# Searching crystals that contain tellurium for a given density of states near the Fermi level

I ask which of 13 crystals that contain tellurium has a density of states near the Fermi level of 0.167 states/eV per atom, within 0.010 states/eV per atom, and calculate the density of states near the Fermi level for one candidate at a time with LDA (VWN) in FLEUR. The structures used here had been relaxed beforehand with r2SCAN, not with the method of the calculations themselves. I list the candidates with their mean atomic mass, which is known in advance.

```
candidate   structure  mean atomic mass (u)
Cd3SnTe4       P4/mmm                 120.8
GaIn2Te2Se       Immm                 105.6
GaAuTe2         P-3m1                 130.5
BeTe        NiAs type                  68.3
CdTe        rock salt                 120.0
GeSb2Te4         R-3m                 118.1
MgCd2TeO6       Fm-3m                  47.3
In2TeS           R-3m                  97.3
Ga2TeS           R-3m                  74.8
Cd3TeSeS         P3m1                  96.0
HgCdTe2        P4/mmm                 142.1
Zr2TeC       P6_3/mmc                  80.5
HgSnTeSe         Pmm2                 131.5
```

Earlier results for crystals that contain tellurium show that those with a higher mean atomic mass mostly have a higher density of states near the Fermi level, and I use this to guide the choice. A first calculation, for GaAuTe2, gives a density of states near the Fermi level of 0.456 states/eV per atom. Too high. I therefore pick Ga2TeS, whose mean atomic mass is lower at 74.8 u, and obtain 0.440 states/eV per atom. That is too high, so I turn to a crystal with a lower mean atomic mass: MgCd2TeO6, whose mean atomic mass is 47.3 u. It gives 0.024 states/eV per atom. The value falls short of the target. Next comes BeTe, with a higher mean atomic mass of 68.3 u, and it gives 0.162 states/eV per atom. The search is complete after four runs, since this is the crystal sought.